I ask at which biaxial strain in the (0001) plane the volume per atom of Ba2Cu2SbP (P-6m2) reaches 27.23 Å³, within 0.07 Å³, and answer it with PET-OMat-S calculations in UPET. Calculations can be done at -1, 0, +1 and +2 % and at no other settings.

The run at 0 % comes first and gives 26.72 Å³. With the value too low at this point, I use the fact that stretching a crystal usually gives it more volume. Accordingly I run +2 % next, which gives 27.38 Å³.

With the target enclosed by the runs at 0 % and +2 %, I take +1 % from the interval between them and obtain 27.03 Å³. I end the search without a match. Between +1 % and +2 %, two neighbouring settings, the result passes 27.23 Å³, yet both fall outside the tolerance. Of the two, +2 % comes closest with 27.38 Å³. Interpolating linearly, I place the target at about +1.6 %.